The aim is to find a crystal among 8 crystals of space group P3m1 whose minimum optical phonon frequency is 157.29 cm⁻¹, accurate to 5.00 cm⁻¹. Candidates are run one at a time with PBEsol in the unnamed plane-wave code. From previous calculations, the bulk modulus of each candidate is as follows.

| candidate | bulk modulus (GPa) |
|---|---|
| BeCd5Se3S3 | 59 |
| Ge3C | 94 |
| NbWSiC | 253 |
| ZrWC | 231 |
| NbMo2CN2 | 358 |
| Al2Ga4Sb3As3 | 60 |
| ScIn5N6 | 138 |
| Zn3Hg3Se2S4 | 63 |

Previous results for crystals of space group P3m1 point to a trend: a higher bulk modulus mostly comes with a higher minimum optical phonon frequency. The search follows this trend.

Starting with BeCd5Se3S3, the result is 23.39 cm⁻¹. The value falls short of the target, which points to a higher bulk modulus. The next candidate is NbWSiC, with 253 GPa, giving 159.16 cm⁻¹. The result meets the target of 157.29 cm⁻¹, so this is the crystal we wanted.